**Biaxial strain in the (001) plane as a means of setting the volume per atom of Cu3Se2 (P-42_1m)**

We seek the biaxial strain in the (001) plane at which the volume per atom of Cu3Se2 (P-42_1m) equals 17.20 Å³ to within 0.02 Å³. The calculations use PET-MAD-S 1.6 as implemented in UPET 0.3.1. Runs are limited to -1, 0, +1 and +2 %, and no intermediate settings are available.

We begin at 0 %, which gives 17.34 Å³. Physically, stretching a crystal usually gives it more volume. As the value so far is too high, the next run was made with -1 %, which yields 17.20 Å³. The deviation from the target is now within the tolerance. In all, two runs were made.